A search was made among 9 crystals of 5 elements for a Young's modulus of 71.1 GPa, within 5.0 GPa, with each candidate calculated in turn using MACE-MPA-0 in MACE 0.3.16. Values of the volume per atom for each candidate were available from earlier calculations and are listed in the following table.

```
candidate,volume per atom (Å³)
Ba2LaNbCu2O8 (P4/mmm),14.099
Mg2ZnHgTe3Se (Aem2),32.216
Mg3Si2GeP3N3 (P31m),15.805
KBa2Na3Sn2O8 (P1),16.765
KNaPt4Se3S3 (Cm),24.001
Al2Ga2In2SbAs5 (C2),26.502
Li2GeSnN2O2 (Pc),12.500
KBaNbPbO6 (F-43m),14.976
ScAl2InCd2O8 (Pm),12.408
```

Earlier work on crystals of 5 elements had shown a general tendency for a larger volume per atom to accompany a lower Young's modulus, and the search followed this tendency.

The first calculation, for Li2GeSnN2O2, yielded 111.6 GPa. As the value exceeded the target, the next candidate was KBa2Na3Sn2O8, whose volume per atom was larger at 16.765 Å³. The result was 75.1 GPa. The value agreed with the target of 71.1 GPa, so this crystal was taken as the one sought.